Looking through sheets that contain bismuth for a wanted ionisation energy

Using HSE06@PBE in GPAW, calculate the ionisation energy of 12 sheets that contain bismuth one by one until one comes to 6.43 eV within 0.10 eV. The crystal structures used here come from relaxations done with PBE+D3(BJ).

The candidates and their band gaps, known from earlier runs:

```
candidate                    form  band gap (eV)
Bi2TeSe2                 2 layers           1.16
Bi4Te4SeS                2 layers           0.82
Bi2Te2S                  3 layers           0.69
Bi2S3         parallel, S over Bi           1.36
CaBiS2F              single layer           1.15
Bi2BrClO2            single layer           3.54
BiAsN2F2                 2 layers           3.27
Bi2Te3                   2 layers           0.85
BiSb3Te2Se4              2 layers           0.84
YBiI6                    2 layers           3.86
Bi2SbAsTe5Se         single layer           0.92
BiBr3                single layer           3.76
```

Within sheets that contain bismuth, earlier results suggest that a larger band gap mostly means a higher ionisation energy. Candidates picked with that in mind. The first crystal calculated is Bi2Te2S, giving 5.15 eV. The value is too low, so the next pick has a larger band gap. Bi2S3, with 1.36 eV, gives 6.45 eV. This is the crystal sought (target 6.43 eV). Search stopped after two runs.